At which pressure does the density of GaAgRe2 (P4/mmm) come to 15.43 g/cm³, within 0.03 g/cm³? Calculations with r2SCAN in VASP 6.6.1 are used to answer this. Calculations are available only at the following settings: 0, 2, 4 and 8 GPa.

The first run, at 4 GPa, gives 15.55 g/cm³. The next run uses 0 GPa and gives 15.28 g/cm³. This choice follows from the value so far being too high, since pressure raises the density.

The last two runs, joined by a straight line, point to about 2.2 GPa. The nearest setting that can be used is 2 GPa, giving 15.42 g/cm³. As this falls within the tolerance, the search is complete.